Calculations with r2SCAN in GPAW serve to find the biaxial strain in the (001) plane at which the mean nearest-neighbour distance of RbAu (CsCl type) equals 3.5248 Å within 0.0040 Å. Calculations are available only at -4.5, -3, -1.5 and 0 %.

The initial run at 0 % yields 3.5510 Å. The result is too high, and because stretching a crystal usually moves its atoms apart, the search moves to -1.5 %, where the value is 3.5322 Å. Continuing in the same direction, the run at -3 % gives 3.5147 Å. Between the neighbouring settings -3 % and -1.5 % the value passes through the target of 3.5248 Å, but neither result is within the tolerance. Of the two, -1.5 % comes closest, with 3.5322 Å. Interpolating linearly, the target would be reached near -2.1 %.